### Effect of pressure on the mean nearest-neighbour distance of GeSnN2 (R-3m)

Calculations with MACE-MPA-0, performed in MACE 0.3.16, are used to determine the pressure at which GeSnN2 (R-3m) attains a mean nearest-neighbour distance of 2.2878 Å, within 0.0020 Å. Calculations can be carried out only at the following settings: 0, 2.5, 5 and 7.5 GPa.

At 0 GPa, the first run yields 2.3198 Å. At this stage the result was too high. It is known that pressure usually brings the atoms closer together. Accordingly, the search moved to 5 GPa, where the calculated value was 2.2970 Å.

A straight line through the last two runs reaches the target at about 7.0 GPa. The nearest available setting, 7.5 GPa, gives 2.2868 Å. This satisfies the tolerance. In total the search comprised three runs.

All calculations described above are summarized below in chronological order.

| pressure (GPa) | mean nearest-neighbour distance (Å) |
|---|---|
| 0 | 2.3198 |
| 5 | 2.2970 |
| 7.5 | 2.2868 |